Suppose we need a crystal with a mean nearest-neighbour distance of 1.9965 Å, within 0.0070 Å, and we have 12 crystals of space group Cmmm to choose from. The mean nearest-neighbour distance is calculated with SevenNet-l3i5+D3(BJ) in SevenNet 0.13.0, one candidate at a time. For each candidate the mean atomic mass is known in advance, as the following table shows.

| candidate | mean atomic mass (u) |
|---|---|
| BaSrO4 | 48.2 |
| HfTi3O8 | 37.5 |
| SnSiO4 | 35.1 |
| ZrSiGe2O8 | 32.7 |
| ZrSiO4 | 30.6 |
| TiSnO4 | 38.4 |
| TiGeO4 | 30.7 |
| TiSiO4 | 23.3 |
| Cs2Sn2I3Br3 | 112.4 |
| SiGeO4 | 27.5 |
| AlCuF4 | 27.8 |
| Ta2O5 | 63.1 |

Earlier results for crystals of space group Cmmm show that those with a higher mean atomic mass mostly have a larger mean nearest-neighbour distance as well, and we can use this to guide our choice.

Our first choice is ZrSiGe2O8. Its mean nearest-neighbour distance turns out to be 1.8769 Å. To bring the value up toward the target, we pick a crystal with a higher mean atomic mass, namely HfTi3O8 with 37.5 u. It yields 1.9730 Å. That falls short of the target, so we move to a higher mean atomic mass and calculate TiSnO4 (38.4 u). The result is 1.9924 Å. So this is the crystal we were looking for, with a result close enough to 1.9965 Å. The search took three runs.